### Tuning the effective electron mass of FeC5O5 (C2/c) by biaxial strain in the (100) plane

We ask at which biaxial strain in the (100) plane the effective electron mass of FeC5O5 (C2/c) reaches 5.0 mₑ, within 0.1 mₑ. rVV10 calculations in the unnamed code answer this. Calculations are available only at -2.4, -1.2, 0, +1.2 and +2.4 %.

We start at -1.2 %. This gives 4.5 mₑ. Too low so far. With one run, the way is unclear. We test 0 %, which gives 4.6 mₑ. The value moved the right way but not far enough. Going on to +1.2 % gives 4.8 mₑ. Drawing a straight line through the last two results points to about +2.4 %. At the nearest setting, +2.4 %, the result is 5.0 mₑ. The target is reached within the tolerance. In total, four runs were made.